The question here is which of 9 crystals of space group F-43m has a maximum zone-centre phonon frequency without LO shift of 337.03 cm⁻¹, within 30.00 cm⁻¹. We calculate the maximum zone-centre phonon frequency without LO shift for one candidate at a time, using PBEsol in Quantum ESPRESSO 7.5.

The mean atomic mass is known beforehand for all candidates and is given in the following table.

```
candidate	mean atomic mass (u)
Li2GaPd	47.5
SrLiZrNbO6	37.5
HfSi4GeN8	34.0
HgSO4	49.4
Li2InPd	58.8
Li2AgPb	82.2
SiGeO4	27.5
Li2AlPd	36.8
ZrAl2Ru	61.6
```

In crystals of space group F-43m, as earlier results show, the maximum zone-centre phonon frequency without LO shift mostly decreases as the mean atomic mass becomes higher. This served as our guide in the search.

The first candidate is Li2AlPd, and its maximum zone-centre phonon frequency without LO shift comes out as 439.37 cm⁻¹. Since the value is too high, the next choice is Li2GaPd, with a higher mean atomic mass of 47.5 u. Its result is 426.67 cm⁻¹. Too high, so we move to a higher mean atomic mass. The candidate HgSO4 has 49.4 u and gives 1103.44 cm⁻¹. Against expectation, HgSO4 took us further from the target. The mean atomic mass is clearly not the only factor, so we keep searching. Since the value is too high, the next choice is Li2AgPb, with a higher mean atomic mass of 82.2 u. Its result is 316.73 cm⁻¹. That matches the target of 337.03 cm⁻¹, and the search stops after four runs.